This entry searches 10 crystals that contain chlorine for a minimum direct gap of 8.1 eV, allowing a deviation of 0.2 eV. Each candidate is calculated separately with PBE0 in Quantum ESPRESSO. Before these calculations, the structures were relaxed with a different method, r2SCAN+D3(BJ).

The candidates, together with their known mean atomic mass, are as follows:

```
candidate     structure  mean atomic mass (u)
Rb2CdCl2F2       P4/mmm                 56.03
LiCl             I4/mmm                 21.20
Na2CdCl2F2       P4/mmm                 38.18
LiCl        zinc blende                 21.20
TiCl2F2            Cmmm                 31.35
Cs2CdCl2F2       P4/mmm                 69.59
K2CdCl2F2        P4/mmm                 42.79
LiCl          CsCl type                 21.20
PCl2                P-1                 33.96
LiCl          rock salt                 21.20
```

Among crystals that contain chlorine, a higher mean atomic mass has generally gone together with a smaller minimum direct gap in earlier results, and the search makes use of this.

The first calculation concerns TiCl2F2, and the result is 3.4 eV.

A lower mean atomic mass is called for, as the last value was too low. For LiCl (I4/mmm), with a mean atomic mass of 21.20 u, the calculation gives 8.1 eV.

This value agrees with the target of 8.1 eV within the tolerance, so this crystal is the one sought.